Goal: find the strain along [1-100] under uniaxial stress at which the effective electron mass of GaSe (P-6m2) reaches 0.366 mₑ, within 0.001 mₑ. Calculations with r2SCAN+D3(BJ) in VASP answer this. Runs are possible only at -3.6, -2.4, -1.2 and 0 %.

A first calculation at 0 % yields 0.144 mₑ.
The first run used an extreme setting and gave a value that is too low, so only settings on one side remain. Next is -2.4 %, which gives 0.369 mₑ.
Target bracketed by -2.4 % and 0 %. Next run at -1.2 %, between them: 0.366 mₑ.
Target reached within the tolerance after three runs, so no further runs are needed.

The runs, in the sequence they were carried out:

```
strain (%)	electron mass (mₑ)
0	0.144
-2.4	0.369
-1.2	0.366
```